**Screening crystals that contain copper by transverse speed of sound**

Here we search 16 crystals that contain copper for a transverse speed of sound of 2.884 km/s, to within 0.040 km/s. Each candidate is calculated in turn with EAM, using LAMMPS. Each candidate's volume per atom is available from earlier work, summarised here:

\begin{tabular}{lrr}
\hline
candidate & structure & volume per atom (Å³) \\
\hline
CuAgPt2 & P4/mmm & 14.17 \\
Co3Ni4Cu & P2/m & 11.10 \\
CoNiCu & Imm2 & 11.26 \\
Co5CuAg2 & P3m1 & 12.92 \\
Cu2AgAu & I4/mmm & 14.59 \\
Co2CuAg & P4mm & 13.10 \\
NiCu2Ag & P4mm & 13.34 \\
Co3Cu & P-6m2 & 11.29 \\
NiCu2Pt & R-3m & 12.10 \\
CoCu & Cm & 11.47 \\
Ti2Al3Cu & Cm & 16.28 \\
Cu5Ag3 & I4/mmm & 14.01 \\
Co4NiCu2Pt & P2/m & 11.55 \\
Cu3Ag & Cu3Au type & 13.27 \\
CoNi2Cu & I-4m2 & 11.17 \\
CuPd3 & I4/mmm & 14.11 \\
\hline
\end{tabular}

In earlier results for crystals that contain copper, a lower transverse speed of sound mostly came with a larger volume per atom, so the volume per atom serves as a guide.

For the first candidate, Co3Cu, the calculated transverse speed of sound is 2.692 km/s. Since the value falls short, we turn to Co3Ni4Cu, with a smaller volume per atom of 11.10 Å³. The result is 2.903 km/s. This crystal meets the target, so the search is done.